At which biaxial strain in the (001) plane does the density of NbO (Pm-3m) reach 6.920 g/cm³, within 0.020 g/cm³? We answer this with PBE calculations in CP2K. The available settings are -2, -1, 0, +1 and +2 %. No other settings can be run.

We start at 0 %. The result is 7.148 g/cm³. Because stretching a crystal usually lowers its density, a result that is too high calls for a move toward +2 %. That run gives 6.922 g/cm³. This is within the tolerance, so the search ends.